### Finding a crystal with a target band gap among crystals of three elements

This search asks which of 16 crystals of three elements reaches a band gap of 0.960 eV, with a tolerance of 0.100 eV. The calculations use PBEsol+D3(BJ) in GPAW and treat the candidates one by one. It is important to know that the atomic positions and cell shapes came from an earlier relaxation with r2SCAN.

The table below gives the mean atomic mass of each candidate, a value we already know before the search begins.

```
candidate         structure  mean atomic mass (u)
MgZn3O4                  Cc                  35.6
Al4GaSb5               Imm2                  78.6
MgCd2Te3               Imm2                 105.3
Ga2BiAs               P-4m2                 105.8
Li2SiO3              Cmc2_1                  15.0
LiHS                   Ama2                  13.3
BeCd3Se4              P-43m                  82.8
Zn2HgTe3         I2_12_12_1                 119.0
Si2GeC                   Cm                  35.2
CaLiP                 P-62m                  26.0
Ag2AuGe               F-43m                 121.3
ZnCd3Se4                 Pm                  89.8
Ga2SbAs              Pmn2_1                  84.0
CsCdBr3    cubic perovskite                  97.0
SrHg2As2              P-3m1                 127.7
AgSn2Pb2               Ccc2                 151.9
```

Earlier results for crystals of three elements show that those with a higher mean atomic mass mostly have a smaller band gap, and we can use this to guide our choice. For Ga2BiAs, the first candidate, the result is 0.000 eV. Since the result is too low, the next candidate should have a lower mean atomic mass. Al4GaSb5, at 78.6 u, gives 0.912 eV. That is close enough to 0.960 eV, which makes this crystal the one we wanted. We needed two runs to find it.